The question is which of 11 crystals of space group Pc reaches a formation energy of -0.820 eV/atom, to within 0.080 eV/atom. Each candidate is calculated in turn using r2SCAN in VASP 6.6.1.

For each candidate, the mean nearest-neighbour distance was already available from earlier calculations:

| candidate | mean nearest-neighbour distance (Å) |
|---|---|
| TaNbAs2 | 2.62 |
| Li2AlGaTe4 | 2.66 |
| ScTaO4 | 2.00 |
| TaNbN2 | 2.21 |
| ScIn3O6 | 2.12 |
| Cd3HgSe4 | 2.66 |
| TaNbW2Si6Ge2 | 2.64 |
| ZrWSe4 | 2.56 |
| Li2AlGaO4 | 1.83 |
| SiGeO4 | 1.66 |
| TaNbP2 | 2.53 |

The next candidate was chosen using a trend from earlier results for crystals of space group Pc: a larger mean nearest-neighbour distance mostly goes with a higher formation energy.

The first calculation, for ScTaO4, gives -3.477 eV/atom. Since the value is too low, the next candidate is Li2AlGaTe4, with a larger mean nearest-neighbour distance of 2.66 Å. Its result is -0.809 eV/atom. The search stopped here, since this crystal gives the required value within the tolerance.